Screening crystals that contain lanthanum for a target band gap

Which of 10 crystals that contain lanthanum has a band gap of 1.9 eV, within 0.1 eV? The band gap is calculated with LDA in CP2K, one candidate at a time. The structures used here were relaxed with HSE06 in advance. The candidates and their known mean atomic masses:

| candidate | structure | mean atomic mass (u) |
|---|---|---|
| LaAgO2 | R-3m | 69.69 |
| LaGa2Ag3O6 | C2/m | 58.16 |
| La2ScAlO6 | C2/m | 44.58 |
| La2AlInO6 | R-3 | 51.56 |
| La2InFeO6 | R-3 | 54.45 |
| La2ScGaO6 | C2/m | 48.85 |
| La2GaAg3O6 | C2/m | 63.93 |
| La2ScInO6 | R-3 | 53.36 |
| La2ScInO6 | P2_1/c | 53.36 |
| La2ScInO6 | C2/m | 53.36 |

Guide for crystals that contain lanthanum, from earlier results: a higher mean atomic mass mostly comes with a smaller band gap.

La2ScAlO6 is run first and yields 3.9 eV.

That is too high, so a crystal with a higher mean atomic mass is next: La2ScInO6 (R-3), at 53.36 u. It gives 4.4 eV.

Against the rule of thumb, La2ScInO6 (R-3) moved the result away from the target, so mean atomic mass alone does not decide. The search continues. To bring the value down I need a higher mean atomic mass, so I calculate La2GaAg3O6 (63.93 u) and find 1.9 eV.

This is the crystal that was sought, and the search ends.